The task is to find, among 11 films with (010) faces, a crystal with a minimum direct gap of 0.48 eV. The tolerance is 0.10 eV. The calculations use PBEsol in the unnamed code, one candidate at a time. Earlier calculations give the mean nearest-neighbour distance of each candidate. The table lists them.

| candidate | crystal structure | film | mean nearest-neighbour distance (Å) |
|---|---|---|---|
| ThTi2O6(010) | C2/m | 7.6 Å | 1.883 |
| CaZrS3(010) | Pnma | 7.4 Å | 2.518 |
| Sc2Ge2Te4Se(010) | Cm | 5.8 Å | 2.689 |
| ZnCd3HgTe5(010) | Cm | 9.1 Å | 2.701 |
| SrCa4O5(010) | C2/m | 5.1 Å | 2.277 |
| HfTiSe4(010) | Pc | 19.4 Å | 2.562 |
| Cs2CuAuO2(010) | C2/m | 11.6 Å | 2.199 |
| MgZnO2(010) | C2/m | 7.5 Å | 2.034 |
| ZrHfO4(010) | Pmmn | 3.6 Å | 1.979 |
| Si2N2O(010) | Cmc2_1 | 5.5 Å | 1.634 |
| CsCN(010) | Amm2 | 8.6 Å | 1.850 |

For films with (010) faces, earlier results link mean nearest-neighbour distance and minimum direct gap. When the mean nearest-neighbour distance is larger, the minimum direct gap is mostly smaller. This guides the search.

The search begins with ThTi2O6(010), which gives 3.10 eV.

This is above the target. A larger mean nearest-neighbour distance should help. HfTiSe4(010) has a mean nearest-neighbour distance of 2.562 Å, and its result is 0.49 eV.

This crystal meets the target within the tolerance. No further candidates are needed.